Goal: a uniaxial stress of -3.12 GPa (tolerance 0.30 GPa) for Sr2NbRuO6 (C2/m), by adjusting the strain along [010] under uniaxial stress. Method: SevenNet-0 in SevenNet. I can only run calculations at the following settings: -2, -1, +1 and +2 %.

I started at +1 % and obtained 1.37 GPa. So far the result is too high. It is known that more stretching needs more tensile stress. On that basis I continued with -2 %, which gave -3.05 GPa. The result lies within the tolerance of the target, so no further runs are needed.